Finding the biaxial strain in the (0001) plane that gives AlGaInN3 (P3m1) a chosen mean nearest-neighbour distance

At which biaxial strain in the (0001) plane does the mean nearest-neighbour distance of AlGaInN3 (P3m1) equal 1.9289 Å, within 0.0006 Å? Calculations with PBEsol in Quantum ESPRESSO settle it. The search is limited to -2.4, -1.6, -0.8 and 0 %. Runs cannot be made at any other setting.

The opening run uses -0.8 %. It yields 1.9375 Å.

So far the result is too high. Since stretching a crystal usually moves its atoms apart, the search moves to -2.4 %. That run gives 1.9288 Å.

This is within the tolerance. The search ends.

Interpolation between the runs puts exactly 1.9289 Å at about -2.382 %.